Finding the pressure at which HgBiO2 (P6_3/mmc) reaches a wanted lattice parameter a

The task is to find the pressure that brings the lattice parameter a of HgBiO2 (P6_3/mmc) to 3.480 Å within 0.006 Å. I use MACE-MPA-0 in MACE 0.3.16 for each run. Runs are only possible at 0, 1.5, 3 and 6 GPa.

I start at 0 GPa, which gives 3.600 Å. So far the value is too high. From physics, pressure usually shortens the lattice parameters. I therefore continue with 3 GPa, and the result is 3.539 Å.

I draw a straight line through the last two results. It meets the target near 5.9 GPa, so I run at 6 GPa, the closest setting, and get 3.482 Å. With this I have met the target of 3.480 Å after three runs.

The following table gathers the runs in sequence, from the first to the last.

| pressure (GPa) | a (Å) |
|---|---|
| 0 | 3.600 |
| 3 | 3.539 |
| 6 | 3.482 |